Problem: which of 8 crystals of space group R-3m has a density of states near the Fermi level of 0.774 states/eV per atom within 0.020 states/eV per atom? The density of states near the Fermi level is calculated one candidate at a time with AM05 in Elk 10.4.9. The atomic positions and cell shapes come from an earlier relaxation with PBE.

The mean atomic mass of each candidate, known beforehand, is given in the table.

| candidate | mean atomic mass (u) |
|---|---|
| AlCu | 45.3 |
| CrW4 | 157.5 |
| MgAl | 25.6 |
| AlCd | 69.7 |
| AlPb | 117.1 |
| IrRu | 146.6 |
| TaV | 115.9 |
| ZrHfC2 | 73.4 |

Among crystals of space group R-3m, a higher mean atomic mass has in earlier results mostly gone with a higher density of states near the Fermi level. The choice of candidates follows this rule.

Calculation begins with AlCd, which gives 0.343 states/eV per atom. Since the value lies below the target, AlPb is chosen for its higher mean atomic mass of 117.1 u. It yields 0.473 states/eV per atom. The value is below the target, which calls for a higher mean atomic mass. IrRu, at 146.6 u, gives 0.930 states/eV per atom. No untried candidate has a mean atomic mass in the interval from 117.1 u to 146.6 u, which is where the results and the search rule put the wanted crystal. The search therefore stops here, after three runs. Of the crystals computed, IrRu came closest, with 0.930 states/eV per atom.